**Choice of share of Se replaced by S for a target volume per atom of YCuSeO (P4/nmm)**

For YCuSeO (P4/nmm), the share of Se replaced by S giving a volume per atom of 15.550 Å³ (within 0.060 Å³) is determined by PBEsol calculations in the unnamed code. Only the settings 0, 25, 50, 75 and 100 % are accessible to the calculations.

Starting at 100 %, the result is 14.639 Å³.

With the value of the first run too low at the extreme setting, the search can proceed in one direction only. It continues with 50 %, giving 15.249 Å³.

A straight line through the two latest results meets the target near 25 %, so 25 % is run next. It gives 15.546 Å³.

The result is within tolerance, which ends the search after three runs.